# Control of minimum direct gap in Sc2GaInO6 (R3) by strain along [0001] under uniaxial stress

This section searches for the strain along [0001] under uniaxial stress that gives Sc2GaInO6 (R3) a minimum direct gap of 3.39 eV, with a tolerance of 0.01 eV. All runs use PBEsol, as implemented in Quantum ESPRESSO. The available settings are limited to -3, -2, -1 and 0 %.

At -3 %, the first run yields 3.23 eV.

Settings on only one side remain after the first run, at an extreme setting, returned a value that is too low. Running -1 % next gives 3.39 eV. With this result inside the tolerance, the search is complete after two runs.